**Finding a given formation energy among crystals of space group C2/m**

The task is to find, among 16 crystals of space group C2/m, one with a formation energy of −3.3315 eV/atom, within 0.1000 eV/atom. Candidates are calculated one by one with LDA in CP2K 2026.2. Already known for all candidates is the mean atomic mass, listed here:

\begin{tabular}{lr}
\hline
candidate & mean atomic mass (u) \\
\hline
GaAlN2 & 31.18 \\
ZrTiC2 & 40.78 \\
Bi4SbIO4 & 114.86 \\
ZnSe3N & 63.26 \\
AlGaO3 & 28.94 \\
GeSn2Te2Se2 & 103.31 \\
Al2O3 & 20.39 \\
ZrSnS4 & 56.36 \\
Mg6ZnSnSe8 & 60.11 \\
CoNi3Si8 & 38.31 \\
Ga2O3 & 37.49 \\
BiSbTe2Se & 132.98 \\
Na3YIn2S6 & 48.32 \\
MnBiTe3 & 129.34 \\
Sn2OF2 & 58.28 \\
AsPTe3 & 97.74 \\
\hline
\end{tabular}

Earlier work on crystals of space group C2/m links mean atomic mass to formation energy. A higher mean atomic mass mostly comes with a higher formation energy. The choice of candidates follows this.

We start with GaAlN2, which gives −0.7658 eV/atom.

Above target. We move to a lower mean atomic mass and calculate Al2O3, at 20.39 u. This gives −3.3455 eV/atom.

This crystal meets the target. No further candidates are needed.